Finding the strain along [1-100] under uniaxial stress that gives WMo3Te8 (P-6m2) the wanted volume per atom

This memo tracks a search on WMo3Te8 (P-6m2). The strain along [1-100] under uniaxial stress is varied until the volume per atom is 26.754 Å³ within 0.020 Å³. All runs use rVV10 in the unnamed code. Runs are possible at 0, +1, +2 and +3 % only.

The first run is at 0 %. It gives 26.598 Å³. Current result: too low. From physics, stretching a crystal usually gives it more volume. So the search moves to +1 %. Result: 26.742 Å³. The target was 26.754 Å³. This result is within the tolerance, so the search stops.